Adjusting the share of Ge replaced by Pb to set the gap between filled and empty levels of GeO2 (rutile)

We seek the share of Ge replaced by Pb at which GeO2 (rutile) has a gap between filled and empty levels of 0.456 eV, to within 0.040 eV, and determine it with vdW-DF-C09 calculations in SIESTA. We are restricted to the settings 0, 6.25, 12.5 and 25 %, since these are the only ones for which calculations can be run.

We begin at 25 % and obtain 0.112 eV. The first run used a setting at one end of the available range, and its value came out too low. Only the settings on one side of it therefore remain, and the next is 12.5 %, which gives 0.169 eV. The last step went the right way but not far enough, so the next run is made further on, at 6.25 %. It gives 0.481 eV. This lies within the tolerance of the target, so the search ends after three runs. An interpolation between the runs places the exact value of 0.456 eV at about 6.75 %.

All runs discussed so far are collected in the following table, in the order in which they were carried out.

| share replaced (%) | gap between filled and empty levels (eV) |
|---|---|
| 25 | 0.112 |
| 12.5 | 0.169 |
| 6.25 | 0.481 |